The task is to find one of 12 crystals that contain tin whose density is 4.6 g/cm³, within 0.1 g/cm³. The density is obtained from calculations with CHGNet 0.3.0 in the chgnet package, made for a single candidate at a time.

Each candidate's mean atomic mass is known beforehand, as the following table shows.

| candidate | structure | mean atomic mass (u) |
|---|---|---|
| SrGaSnH | P3m1 | 69 |
| SrTi2SnO6 | P4/mmm | 40 |
| MnCu2SnSe4 | I-42m | 77 |
| Sr3ZrSn2O9 | P4/mmm | 49 |
| ZrMn6Sn6 | P6/mmm | 87 |
| BaAg2SnS4 | I222 | 75 |
| Si3GeSnC3 | Pm | 39 |
| Si7Sn | I-42m | 39 |
| Si3GeSnC3 | P3m1 | 39 |
| CuAg2Sn | Pmn2_1 | 99 |
| Ti2Sn3O10 | Cmmm | 41 |
| Sn3N4 | P6_3/m | 59 |

The candidates are chosen with a rule drawn from earlier results for crystals that contain tin, in which those with a higher mean atomic mass have mostly shown a higher density. The search starts with BaAg2SnS4, and the result is 4.8 g/cm³. As the last result is too high, we move to Sn3N4, whose mean atomic mass is lower at 59 u, and obtain 5.6 g/cm³. The result for Sn3N4 departs from the target, against the rule of thumb, which makes clear that the mean atomic mass is not all that counts. The search proceeds nonetheless. Since the result exceeds the target, we turn to a lower mean atomic mass and take Sr3ZrSn2O9, with 49 u, which gives 5.7 g/cm³. With Sr3ZrSn2O9 the result moves away from the target rather than towards it. The mean atomic mass is thus not all that matters, though it still guides the further search. Since the result exceeds the target, we turn to a lower mean atomic mass and take Si3GeSnC3 (Pm), with 39 u, which gives 4.6 g/cm³. This meets the target 4.6 g/cm³ within the tolerance, and the search among the crystals concludes after four runs.